Target: a basal-plane thermal expansion coefficient at 300 K of 5.15 ×10⁻⁶/K, within 0.10 ×10⁻⁶/K, among 8 crystals of space group R3m. Each candidate is calculated separately with PBEsol in VASP.

Values of the Debye temperature from earlier calculations are given for each candidate in the table below.

| candidate | elastic Debye temperature (K) |
|---|---|
| Ga2PN | 451.8 |
| GaBAs2 | 437.4 |
| AlGa3P4 | 451.9 |
| AlBP2 | 687.6 |
| AlN | 918.7 |
| GaBP2 | 607.9 |
| BeHgS2 | 274.6 |
| InBP2 | 397.5 |

In earlier results for crystals of space group R3m, Debye temperature and basal-plane thermal expansion coefficient at 300 K mostly move in opposite directions, with a higher Debye temperature corresponding to a smaller basal-plane thermal expansion coefficient at 300 K. Candidates are chosen accordingly.

The first candidate is AlN. Its basal-plane thermal expansion coefficient at 300 K comes out as 3.24 ×10⁻⁶/K.

The result is too low. AlBP2, with a lower Debye temperature of 687.6 K, follows and gives 5.11 ×10⁻⁶/K.

This is within the tolerance of the target, so this crystal is the one sought.